## Tuning the volume per atom of Sc3AlN4 (P2/m) by biaxial strain in the (100) plane

This section asks which biaxial strain in the (100) plane gives Sc3AlN4 (P2/m) a volume per atom of 10.79 Å³, within 0.02 Å³, and answers it with PBEsol calculations in VASP. Calculations can be done at -0.75, 0, +0.75 and +1.5 % and at no other setting.

The first value, obtained at 0 %, is 10.55 Å³. It is known that stretching a crystal usually gives it more volume. With the current value too low, the search continues at +0.75 %, which yields 10.67 Å³. A straight line through the last two runs reaches the target at about +1.50 %. The nearest setting available is +1.5 %, which gives 10.78 Å³. This is within the tolerance, and the search ends.